Task: find the biaxial strain in the (0001) plane at which Zn3Hg3SeS5 (P3m1) has a band gap of 0.668 eV (tolerance 0.010 eV). Calculations are run with HSE06 in VASP. Prior to these calculations, all structures had been relaxed with PBEsol. Runs are possible only at the following settings: -2, -1, 0, +1 and +2 %.

A first run at 0 % gives 0.603 eV. The value is below the target. A second run at -2 % is made to find the direction and gives 0.421 eV. A straight line through the last two runs reaches the target at about +0.7 %. The nearest available setting, +1 %, gives 0.662 eV. This is within the tolerance, and the search ends.